Among 12 films with (11-20) faces, I looked for one with an ionisation energy of 2.2 eV (within 0.1 eV), calculating candidates one by one with LDA in GPAW 26.7.0. These values refer to structures relaxed beforehand with r2SCAN. The band gap of each candidate is known from earlier calculations and is listed below.

| candidate | crystal structure | film | band gap (eV) |
|---|---|---|---|
| Cs2PtC2(11-20) | P-3m1 | 11.5 Å | 0.827 |
| TiSi3C4(11-20) | P3m1 | 6.3 Å | 1.051 |
| Zn2TeSe(11-20) | P3m1 | 8.4 Å | 1.853 |
| GaAlAs2(11-20) | P3m1 | 16.0 Å | 1.111 |
| GaInP2(11-20) | R3m | 4.0 Å | 1.811 |
| CuSiAsS(11-20) | R3m | 3.8 Å | 1.279 |
| Ga2AsN(11-20) | R3m | 3.6 Å | 1.969 |
| Ga3AlAs4(11-20) | P3m1 | 6.0 Å | 0.894 |
| GeSnSeS(11-20) | R3m | 4.0 Å | 1.080 |
| BeCdHgSe3(11-20) | P3m1 | 8.1 Å | 1.266 |
| MgO(11-20) | wurtzite | 9.9 Å | 3.060 |
| Si4GeSn(11-20) | P3m1 | 4.0 Å, H-capped | 1.927 |

Among films with (11-20) faces, a larger band gap has generally gone together with a higher ionisation energy in earlier results. The selection here is guided accordingly.

The calculation for MgO(11-20), the first candidate, gives 6.0 eV. The value is too high. Moving to a smaller band gap, the next candidate was Cs2PtC2(11-20), with 0.827 eV, and it gave 2.2 eV. The result agrees with 2.2 eV, which identifies this crystal as the one sought.